### Selection of crystals of space group C2/m by volume per atom

The search seeks, among 13 crystals of space group C2/m, one with a volume per atom of 10.1 Å³ to within 0.4 Å³, calculating each candidate in turn with PET-OMAD-S in UPET 0.3.1. The candidates, with their known mean atomic mass:

```
candidate   mean atomic mass (u)
MgPbC2N4                   38.94
CdSn2O3                    66.30
Ti2Mo3                     76.72
MgHgTe10                  125.07
TaAs2                     110.26
LiAg3Se2                   81.42
YSc2N3                     36.81
Nb3WO8                     49.21
Na2MgGeO4                  25.86
Ti2W3                     129.45
LaAgW2O8                   61.87
Y9Sc2InN12                 48.87
Ti4MoN5                    35.75
```

For crystals of space group C2/m, earlier results indicate that the volume per atom mostly rises with the mean atomic mass: a higher mean atomic mass usually means a larger volume per atom. This informs the selection. For Nb3WO8, the first candidate, the volume per atom comes out as 11.5 Å³. Too high, so the search turns to a lower mean atomic mass, choosing MgPbC2N4 (38.94 u), which gives 13.7 Å³. With MgPbC2N4 the result moved away from the target, so mean atomic mass is an imperfect guide. To lower the result, Na2MgGeO4, with a lower mean atomic mass of 25.86 u, is calculated next: 10.3 Å³. This meets the target of 10.1 Å³ within the tolerance, so the crystal is the one looked for.